The task is to identify which of 13 crystals of three elements reaches a mean nearest-neighbour distance of 1.771 Å within 0.050 Å. Calculations with PBE+D3(BJ) in Quantum ESPRESSO treat one candidate at a time.

The following table gives the known mean atomic mass of every candidate.

| candidate | structure | mean atomic mass (u) |
|---|---|---|
| CaSi2Ge2 | P-3m1 | 48.30 |
| NaInSe2 | R-3m | 73.94 |
| InAgCl4 | C2/m | 60.75 |
| Bi5SbTe6 | P3m1 | 161.02 |
| Au2ICl | P4mm | 139.07 |
| NaHS | R3m | 18.69 |
| InTlS3 | R3m | 83.08 |
| Mg2SO | P4/mmm | 24.17 |
| Mg4H2O5 | P-3m1 | 16.29 |
| Bi2TeSe | P3m1 | 156.13 |
| Ag4I3Cl | P3m1 | 105.95 |
| SiGeSn2 | Pmm2 | 84.53 |
| Ga7InSe8 | P3m1 | 77.17 |

For crystals of three elements, earlier results indicate that the mean atomic mass and the mean nearest-neighbour distance mostly rise together: a higher mean atomic mass tends to accompany a larger mean nearest-neighbour distance. The choice of candidates follows this.

1. First, InTlS3 is calculated, giving a mean nearest-neighbour distance of 2.619 Å.
2. The result lies above the target. The search therefore moves to Mg4H2O5, whose mean atomic mass is lower at 16.29 u, and obtains 1.694 Å.
3. A straight line through the previous two results reaches the target at a mean atomic mass of about 21.85 u. Calculating Mg2SO, the closest remaining candidate at 24.17 u, gives 2.372 Å.
4. This result is too high, so the next candidate has a lower mean atomic mass: NaHS, with 18.69 u. It gives 1.755 Å.

This crystal matches the target 1.771 Å, so the search stops here after four runs.